**Adjusting share of Ti replaced by Al to reach a target Poisson's ratio in TiB2 (P6/mmm)**

For TiB2 (P6/mmm), the share of Ti replaced by Al is sought at which the Poisson's ratio equals 0.119 to within 0.005. The calculations employ PBEsol and were run in VASP. It should be noted that results can be obtained only at 0, 33.3, 66.7 and 100 %.

The initial run was made at 100 % and produced 0.229. The first run used the setting at one end of the range, and its value came out too high. That leaves only the settings on one side, so 66.7 % is tried next. It gives 0.220.

The last step went in the right direction but not far enough, so the next run was made further on, at 33.3 %. It gave 0.151. The direction of the last step was correct, but its size was not sufficient. Proceeding further to 0 % gave 0.121. This lies within the tolerance of the target, and the search is concluded after four runs.